### Finding the right strain along [0001] under uniaxial stress for a target density in CoPtO2 (R-3m)

For CoPtO2 (R-3m), I searched for the strain along [0001] under uniaxial stress that sets its density to 11.31 g/cm³, within 0.01 g/cm³, using PET-OMat-S in UPET. The settings available to me were limited to 0, +1, +2 and +3 %.

I began with +1 %, which gives 11.26 g/cm³. So far the value was too low. It is well established that stretching a crystal usually lowers its density, so the next setting to try was 0 %, and it gave 11.31 g/cm³. This falls within the tolerance, and I stopped there.